Which biaxial strain in the (001) plane gives Si3GeSn2N8 (Pm) a band gap of 2.057 eV, within 0.003 eV? To find out, we calculate the band gap with PBE+D3 in SIESTA at several settings. The atomic positions and cell shapes come from an earlier relaxation with PBEsol. We can carry out runs at -3, -2, -1 and 0 % and at no other settings.

Our first calculation is made at −2 %. It gives 2.014 eV. Too low, then. One point says nothing about direction, so we add a run at −3 % and obtain 1.963 eV. By a straight-line estimate from the two latest runs, we need about −1.2 %. The closest setting is −1 %, which gives 2.050 eV. We moved in the right direction, but too little. The next run, further on at 0 %, gives 2.057 eV. This result lies within the tolerance, which completes the search.